Calculations with PET-MAD-S 1.6 in UPET serve to locate the biaxial strain in the (0001) plane at which SrCaNF (R3m) reaches a density of 3.826 g/cm³, within 0.004 g/cm³. Runs are possible at -0.5, 0, +0.5 and +1 % only, so the answer has to be one of these settings.

Starting at 0 %, the calculation gives 3.879 g/cm³. With the value too high, the choice of the next setting follows from the fact that stretching a crystal usually lowers its density. It is +0.5 %, with a result of 3.855 g/cm³. From a linear estimate through the last two runs, the target lies near +1.10 %, so the next run is at +1 %, the closest setting available. It gives 3.827 g/cm³. With this value inside the tolerance, the search stops after three runs.